# Screening crystals that contain nickel for a target net spin moment per atom

Target: a net spin moment per atom of 1.37 μB, within 0.06 μB, among 11 crystals that contain nickel. Candidates are calculated one at a time with PBE in VASP.

Previously calculated mean nearest-neighbour distances of the candidates are as follows.

| candidate | structure | mean nearest-neighbour distance (Å) |
|---|---|---|
| CdNiO2 | P4/mmm | 2.27 |
| SrCeNiO4 | I4mm | 2.06 |
| LiVNiO4 | Cmcm | 1.80 |
| Fe2NiCu | P3m1 | 2.51 |
| RbNiF3 | P6_3/mmc | 2.24 |
| FeCoNi2 | P-3m1 | 2.49 |
| MnFeNiPd | Pmmm | 2.63 |
| AlCoNiPt | P4mm | 2.50 |
| Ba2MnNiO6 | P4/mmm | 2.11 |
| CoNi2Pd | P4/mmm | 2.50 |
| Fe2CoNi2 | Cm | 2.48 |

Earlier results for crystals that contain nickel show that those with a larger mean nearest-neighbour distance mostly have a larger net spin moment per atom. This guides the choice of candidates.

The search begins with SrCeNiO4, which gives 0.13 μB. The value is too low. Fe2NiCu, with a larger mean nearest-neighbour distance of 2.51 Å, comes next and gives 1.42 μB. This crystal satisfies the search for 1.37 μB. Total: two runs.